Aim: find the biaxial strain in the (001) plane at which CaS (rock salt) has a bulk modulus of 68 GPa, within 1 GPa, using PBEsol in Quantum ESPRESSO. We can run at -1.5, -0.75, 0, +0.75 and +1.5 % only.

Starting at 0 % gives 62 GPa. This is below the target. With a single run the direction is unclear, so -0.75 % is tried next: 65 GPa. A straight line through the last two runs reaches the target at about -1.50 %. The nearest available setting, -1.5 %, gives 68 GPa. With 68 GPa at -1.5 %, the target is reached after three runs.